Among 9 crystals of three elements, one with a band gap of 1.30 eV ± 0.20 eV is sought. Each candidate is calculated in turn, using G0W0@PBE in VASP. Geometry relaxation was done separately, with PBE.

The table lists the mean atomic mass of each candidate, known beforehand.

```
candidate  structure  mean atomic mass (u)
AlGaS3            Cc                  38.6
AlGa2Sb3       I-4m2                  88.6
SrHfO3          P4mm                  62.8
Mg3ZnO4         Pmmm                  25.3
SnSiO4        Pmn2_1                  35.1
AlBAs2         P-4m2                  46.9
AlGa2As3        Imm2                  65.2
Sr2FeH6        Fm-3m                  26.3
Mg3ZnO4         R-3m                  25.3
```

The choice relies on earlier results for crystals of three elements: where the mean atomic mass is higher, the band gap is mostly smaller.

Candidate 1, Sr2FeH6: band gap 2.40 eV. Too high. Next is SnSiO4, with the higher mean atomic mass of 35.1 u, giving 3.57 eV. Against the rule of thumb, SnSiO4 lies further from the target. So mean atomic mass does not decide alone. The search goes on. A candidate with a higher mean atomic mass should bring the value down. The next one is AlGa2As3, whose mean atomic mass is 65.2 u, and it gives 1.48 eV. This crystal satisfies the search for 1.30 eV. Total: three runs.